**Finding the share of Si replaced by Ta that gives SiC (zinc blende) the wanted density**

For SiC (zinc blende), we search for the share of Si replaced by Ta that gives a density of 11.286 g/cm³, within 0.400 g/cm³. Each run uses PBE in VASP 6.6.1. We can run the calculations only at 0, 25, 50, 75 and 100 %.

The first run, at 0 %, gives 3.171 g/cm³.

Our first run sits at an extreme setting, and its value comes out too low. Only settings on one side remain, so we try 25 % next, which gives 5.625 g/cm³.

Fitting a straight line to the last two runs puts the target near 83 %. We take 75 %, the closest setting, which yields 9.649 g/cm³.

A straight line through the last two runs reaches the target at about 95 %. The nearest available setting is 100 %, which gives 11.352 g/cm³.

This meets the target of 11.286 g/cm³ within the tolerance, which ends the search after four runs.